Our goal was a lattice parameter c of 36.3022 Å, within 0.0300 Å, for Mg3Zn2O5 (R-3m). The question was which pressure gave this, and we found out by calculation with PET-OMAD-S+D3(BJ) in UPET 0.3.1. We restricted ourselves to 0, 2, 4 and 8 GPa, because no calculations could be carried out at any other setting.

The first run, at 0 GPa, gave 36.3763 Å. At this point the value was too high. We knew that pressure usually shortens the lattice parameters, so we chose 4 GPa as the next setting, on the side that this pointed to. It gave 36.1232 Å. The last two runs defined a straight line, which met the target at about 1.2 GPa. We chose 2 GPa as the nearest setting, and it gave 36.2478 Å. No available setting gave a value within the tolerance. The target of 36.3022 Å was between the results for 0 GPa and 2 GPa, and since these two were neighbours, there was nothing left to test between them. We recorded 2 GPa as the closest, with 36.2478 Å, and noted that a straight line between the two results crossed the target at about 1.2 GPa.